Search over biaxial strain in the (111) plane for a target mean nearest-neighbour distance of SrS (rock salt)

For SrS (rock salt), I searched for the biaxial strain in the (111) plane that brings the mean nearest-neighbour distance to 3.035 Å ± 0.004 Å. All runs used r2SCAN in VASP. The available settings are limited to 0, +1.5, +3 and +4.5 %, and I have no runs at any other value.

At +1.5 %, the first result was 3.043 Å.
The value so far is too high. Since stretching a crystal usually moves its atoms apart, I moved to 0 %, which gave 3.024 Å.
This search stops without a setting that meets the tolerance. The target of 3.035 Å falls between the results of the adjacent settings 0 % and +1.5 %, and neither is close enough. The best available is +1.5 %, which gave 3.043 Å. A linear estimate between them places the target at about +0.9 %.